Suppose we need the minimum optical phonon frequency of Mg2GeO4 (spinel) to be 197 cm⁻¹, to within 1 cm⁻¹. At which biaxial strain in the (001) plane does that happen? Calculations with PBEsol in VASP can tell us. In this tutorial, the only settings we can run are 0, +0.75, +1.5 and +2.25 %.

Starting at 0 %, the result is 204 cm⁻¹.

Because we started at an extreme setting and the result was too high, there is only one direction left to go. Next comes +0.75 %, which gives 197 cm⁻¹. This meets the target of 197 cm⁻¹: at +0.75 %, the result is 197 cm⁻¹, found after two runs in total.